Target: a minimum direct gap of 5.341 eV for Mg3ZnO4 (Pmmm), with a tolerance of 0.040 eV. The setting to vary is the biaxial strain in the (100) plane, and the calculations use HSE06@PBE in GPAW. Structural relaxation was done beforehand, with PBEsol. The settings available for the runs are -1, 0, +1 and +2 %, and no others.

The search opens with a run at +2 %, which gives 5.053 eV. The value from the first run, made at the extreme setting, is too low. With only one direction left, we take +1 % next. The result is 5.238 eV. From the last two runs, a linear estimate points to +0.4 %. Rounding to the nearest available setting, we run at 0 % and obtain 5.419 eV. Neither 0 % nor +1 % gives a result within the tolerance, although the target of 5.341 eV lies between them and they are neighbours. The better of the two is 0 % with 5.419 eV. A straight line through both results crosses the target near +0.4 %.

The runs described above are summarized below in the order they were performed.

```
strain (%)	minimum direct gap (eV)
2	5.053
1	5.238
0	5.419
```